### ZrSi3Ge2C2 (P3m1): setting the lattice parameter a through the choice of pressure

Which pressure brings the lattice parameter a of ZrSi3Ge2C2 (P3m1) to 3.144 Å, within 0.008 Å? Calculations with SevenNet-0 in SevenNet 0.13.0 can answer this. The available settings are limited to 0, 5, 10 and 15 GPa, so the answer has to be taken from among these.

At 10 GPa, the calculation gives 3.017 Å.

At this point the result is too low. It is known that pressure usually shortens the lattice parameters, so the search moves to 0 GPa. This gives 3.147 Å.

At 0 GPa, the result of 3.147 Å meets the target of 3.144 Å. This took two runs.